Our aim is an in-plane stress of 5.2 GPa for Si3N4 (Fd-3m), within 0.6 GPa, by choosing the biaxial strain in the (001) plane. We find the right setting through PBE calculations done with VASP. Keep in mind that runs are possible at -1, -0.5, +0.5 and +1 % and at no other settings.

At +0.5 %, the first calculation yields 2.8 GPa.

The result is too low. Physics helps with the next choice here: more stretching needs more tensile stress. Following this, we move to +1 %, which gives 5.4 GPa.

This value is close enough to the target, so the search is finished.